The task is to find the pressure that brings the mean nearest-neighbour distance of Sr2MoO4 (I4/mmm) to 2.103 Å within 0.003 Å. I use PBEsol in VASP for each run. I can only carry out calculations at 0, 3, 6 and 12 GPa and at no other setting.

My first calculation is at 0 GPa, and the result is 2.119 Å. The result is too high. I know that pressure usually brings the atoms closer together, so the next setting is 3 GPa. It gives 2.105 Å. That is close enough to the target of 2.103 Å, and I stop.